Finding the biaxial strain in the (001) plane at which MgZn2O3 (Cm) has the desired volume per atom

Calculations with rigid-ion Morse, run in LAMMPS, are used to find the biaxial strain in the (001) plane that gives MgZn2O3 (Cm) a volume per atom of 11.828 Å³ within 0.010 Å³. Runs can be carried out at the following settings only: -2, -1, 0 and +1 %.

At 0 %, the first calculation yields 11.772 Å³. As stretching a crystal usually gives it more volume, and the present result is too low, the setting +1 % lies on the appropriate side. Its run gives 11.821 Å³. This value meets the tolerance, and no further runs are needed.